We look for the biaxial strain in the (0001) plane that brings the strain normal to the plane of Cd2TeSe (P3m1) to 1.2 %, allowing a deviation of 0.2 %. Each run uses PBE in VASP. Only the settings -3, -1.5, +1.5 and +3 % are available for the runs, so the answer has to be one of these.

The search begins with a run at −3 %, which gives 2.4 %.
The value so far is too high. Since a crystal that is stretched in a plane usually gets thinner across it, the next setting to try is +1.5 %, which gives −1.2 %.
A straight line through the last two runs reaches the target at about −1.5 %. The nearest available setting is −1.5 %, which gives 1.2 %.
The search is therefore complete after three runs, with the result within the tolerance.

Here are all the runs in the sequence in which they were done.

```
strain (%),normal strain (%)
-3,2.4
1.5,-1.2
-1.5,1.2
```